### Uniaxial stress of BaNi2As2 (I4/mmm) as a function of strain along [110] under uniaxial stress

At what strain along [110] under uniaxial stress does the uniaxial stress of BaNi2As2 (I4/mmm) equal -0.92 GPa to within 0.10 GPa? This is determined by PBEsol calculations in VASP 6.6.1. Calculations are available only at the following settings: -2.4, -1.2, +1.2 and +2.4 %.

Starting at -2.4 %, the result is -1.22 GPa. It is known that more stretching needs more tensile stress. With the present value too low, the next run uses -1.2 % and gives -0.58 GPa. Between the neighbouring settings -2.4 % and -1.2 % the result passes -0.92 GPa, yet both results lie outside the tolerance. The best available setting is -2.4 %, giving -1.22 GPa. A linear estimate puts the target at roughly -1.8 %.